At what share of Rh replaced by Au does the density of MgRh (CsCl type) come to 8.24 g/cm³, within 0.20 g/cm³? Calculations with PBEsol in VASP will settle this. The calculations are limited to a fixed set of settings, namely 0, 25, 50, 75 and 100 %, and no values in between are available.

The first run, at 50 %, gives 9.22 g/cm³. We are too high, but one run does not show which direction lowers the value. A second run at 0 % gives 7.21 g/cm³. A straight line through the last two runs reaches the target at about 26 %. The nearest available setting is 25 %, and it gives 8.28 g/cm³. The result is close enough to the target of 8.24 g/cm³, and no further runs are needed.